Which of 15 crystals of three elements has a volume per atom of 33.7 Å³, within 0.9 Å³? We calculate the volume per atom one candidate at a time with HSE06+D3 in VASP 6.6.1. For each candidate, the mean atomic mass is already known:

```
candidate,structure,mean atomic mass (u)
Sn4TeS7,P3m1,68.91
InBi3S6,R3m,93.41
H3C4S,P2_1/c,10.39
GeSeS,P2_1/c,61.22
MgAl2Se4,R-3m,56.31
WMoS4,Cm,68.01
In2TeSe,Cm,109.05
Zr2PtS6,P-31m,63.32
GaHgCl4,P-1,68.69
H6C8S,P2_1,8.95
InBiTe3,R3m,141.32
Ga2SeS,Cm,62.62
Al3InSe4,Cm,63.96
H27C17S,P-1,5.85
WSeS,Imm2,98.29
```

To choose candidates, we use a trend from earlier results: among crystals of three elements, a higher mean atomic mass mostly comes with a larger volume per atom.

The first candidate is GaHgCl4, and its volume per atom comes out as 29.4 Å³.

Too low, so we turn to a higher mean atomic mass and pick InBi3S6 (93.41 u). The result is 25.4 Å³.

With InBi3S6, the value moves the wrong way, which shows that the mean atomic mass is not the only factor. We keep searching. Since the value is too low, we choose InBiTe3, with a higher mean atomic mass of 141.32 u, and obtain 32.9 Å³.

That matches the target 33.7 Å³ within the tolerance, and the search stops at this crystal after three runs.